**Screening crystals that contain silicon for a chosen density of states at the Fermi level**

We are looking among 10 crystals that contain silicon for one with a density of states at the Fermi level of 0.427 states/eV per atom, give or take 0.010 states/eV per atom. Each candidate is calculated separately with LDA in VASP. For all candidates the mean atomic mass is known in advance:

```
candidate,structure,mean atomic mass (u)
SiTe2,CdI2 type,94.4
NiPt5Si2Ge2,Cm,123.6
NiSi2,fluorite,38.3
Ta2Si,I4/mcm,130.0
NiPdSi2,Pmn2_1,55.3
CaHfSi2,Amm2,68.7
CoNi2Si6,Immm,38.3
CoPd2Si6,Immm,48.9
ZnPtSi2,P-3m1,79.2
CoPt2Si6,Immm,68.6
```

We can use what is known for crystals that contain silicon. In earlier results, those with a higher mean atomic mass mostly had a higher density of states at the Fermi level, so that is how we pick.

We start with NiSi2: 0.287 states/eV per atom. Too low. We move to a higher mean atomic mass and take CaHfSi2, with 68.7 u, which gives 0.430 states/eV per atom. That matches the target 0.427 states/eV per atom within the tolerance, so this is the crystal we wanted.